The aim is to find, by calculation with r2SCAN in VASP, the biaxial strain in the (001) plane for which the mean nearest-neighbour distance of Al4Ga2AsP5 (Cm) equals 2.3795 Å within 0.0010 Å. Calculations are available at 0, +1, +2 and +3 % and at no other settings.

The search opens with a run at 0 %, which gives 2.3708 Å. So far the result is too low. It is known that stretching a crystal usually moves its atoms apart, and this points the search toward +2 %. The value there is 2.3862 Å.

The linear estimate from the last two runs is about +1.1 %, and the nearest available setting, +1 %, yields 2.3794 Å. With this result inside the tolerance, the search stops here, having taken three runs.

For reference, the table below lists every run in the sequence in which it was made.

```
strain (%)  mean nearest-neighbour distance (Å)
0                                        2.3708
2                                        2.3862
1                                        2.3794
```